# Matching a wanted density among crystals of space group Amm2

This search runs through 11 crystals of space group Amm2, one PBE calculation in CP2K at a time, until a density of 3.5 g/cm³, within 0.4 g/cm³, turns up. The mean atomic mass of every candidate is already known, as the table below lists.

```
candidate     mean atomic mass (u)
B4AsP2N                       24.3
Ni2Pt4Si3                    109.1
Sr3HfTiSnO9                   50.1
TiNbAl3NiRu4                  68.5
Ti2In3Au3                    128.9
Ta2Si3Ge                      86.5
SrCaRu2O6                     42.6
Ca3Ti2SnO9                    31.9
RuMoSi2Ge2                    66.4
Ni3PdPt2Si3                   84.1
Ta2CoCu                      121.1
```

In earlier results for crystals of space group Amm2, candidates whose mean atomic mass is higher mostly have a density that is higher. This guides which one the search tries.

TiNbAl3NiRu4 goes first, with a density of 8.0 g/cm³.

That is too high, so we pick a crystal with a lower mean atomic mass: B4AsP2N, with 24.3 u. It gives 3.7 g/cm³.

This is the crystal the search is after, found after two runs.